The question addressed here is which of 15 crystals of the CdI2 type reaches a Fermi velocity of 5.305 ×10⁵ m/s, with a tolerance of 0.100 ×10⁵ m/s. It is answered by calculating the Fermi velocity with rev-vdW-DF2 in CP2K 2026.2, candidate by candidate. The mean nearest-neighbour distance of each candidate is known from earlier calculations and is listed below.

```
candidate  mean nearest-neighbour distance (Å)
WSe2                                      2.57
Ta2C                                      2.19
IrTe2                                     2.70
VS2                                       2.35
PtTe2                                     2.74
HfTe2                                     2.90
NiTe2                                     2.62
NbSe2                                     2.62
TiS2                                      2.42
TaSe2                                     2.61
PdTe2                                     2.75
TiSe2                                     2.56
CoTe2                                     2.58
WS2                                       2.43
NbO2                                      2.08
```

The search is guided by earlier results for crystals of the CdI2 type: in these, a larger mean nearest-neighbour distance is mostly accompanied by a higher Fermi velocity.

Calculated first, TiSe2 gives a Fermi velocity of 3.750 ×10⁵ m/s.

This lies below the target. With its larger mean nearest-neighbour distance of 2.75 Å, PdTe2 is calculated next and gives 6.548 ×10⁵ m/s.

From the last two results, a linear estimate suggests a mean nearest-neighbour distance of about 2.67 Å. The nearest candidate still available is IrTe2, with a mean nearest-neighbour distance of 2.70 Å. It returns 5.024 ×10⁵ m/s.

The straight line defined by the last two results meets the target at a mean nearest-neighbour distance of approximately 2.71 Å. The next calculation is therefore for PtTe2, whose mean nearest-neighbour distance of 2.74 Å is the closest available, and it gives 5.262 ×10⁵ m/s.

The deviation from the target is within the tolerance, which identifies this crystal as the one sought.